The strain along [001] under uniaxial stress at which the minimum direct gap of BaSrZrTiO6 (F-43m) reaches 2.860 eV within 0.009 eV is sought. It is determined by r2SCAN calculations with GPAW. The settings available for runs are limited to 0, +1.5, +3 and +4.5 %.

Starting at +4.5 %, the result is 2.684 eV.
A result below the target was obtained at the very first setting, which lay at one end of the range. Only one direction was therefore left open, and +3 % was run next, giving 2.737 eV.
Linear estimation from the last two runs gives about -0.5 %. The run is made at 0 %, the closest available, with the result 2.857 eV.
This result lies within the tolerance of the target value, so no further runs were made.